Calculations with r2SCAN in VASP 6.6.1 are used to find the biaxial strain in the (0001) plane at which IrPbAsP (P3m1) has a density of 8.51 g/cm³, within 0.03 g/cm³. The workflow accepts -2, -1, 0, +1 and +2 % as settings and no others.

The search starts at 0 %, where the result is 8.36 g/cm³. The result is too low, and because stretching a crystal usually lowers its density, the search moves to -1 %. This run gives 8.50 g/cm³. That lies within the tolerance, which ends the search.